We want to find the pressure at which ScAlO3 (R3c) has a lattice parameter a of 4.994 Å, give or take 0.002 Å. To get there, we run LDA in CP2K. We can only run it at 0, 2, 4 and 6 GPa, so those are the settings to pick from.

At 0 GPa, the result is 5.020 Å. The value so far is too high, and we know that pressure usually shortens the lattice parameters. That points us to 2 GPa, which gives 5.009 Å. A straight line through the last two runs hits the target at about 4.7 GPa. The nearest setting we can use is 4 GPa, which gives 4.998 Å. That moved us toward the target but not all the way, so we push on to 6 GPa. It gives 4.988 Å. At this point there's nothing left to try: 4 GPa and 6 GPa are neighbours, 4.994 Å lies between their results, and both are outside the tolerance. The nearer one is 4 GPa, giving 4.998 Å. A linear estimate places the target at about 4.8 GPa.